Which of 14 crystals that contain copper has a Young's modulus of 158 GPa, within 5 GPa? The Young's modulus is calculated for one candidate at a time with MACE-MPA-0 in MACE 0.3.16. The table below lists the volume per atom of each candidate, taken from earlier calculations.

```
candidate   structure  volume per atom (Å³)
CoCuSi4          R-3m                13.809
CuGe3TeSe3     P4/mmm                22.242
SrCu3O4        P4/mmm                13.840
BaYCuRuO5        P4mm                13.401
GaCuTeSe       P4/mmm                21.146
GaNi4CuSe8      F-43m                19.210
Ni3Cu5             Cm                11.552
Cu2AgAuSn2       I4mm                18.852
KTiCuN2         P-4m2                16.201
LiCuBi2S6          R3                21.721
CoCuP4            P-1                14.499
MgGaCu2         I-4m2                14.416
CoCuPd          P-3m1                13.093
MgCuO2           Ama2                12.575
```

Earlier results for crystals that contain copper show that those with a larger volume per atom mostly have a lower Young's modulus. The next candidate is chosen with this in mind.

The first calculation is for LiCuBi2S6. Its Young's modulus comes out as 36 GPa. The result is below the target. The search therefore moves to a crystal with a smaller volume per atom, Ni3Cu5 (11.552 Å³), which gives 161 GPa. The search is complete after two runs, because this crystal matches the target within the tolerance.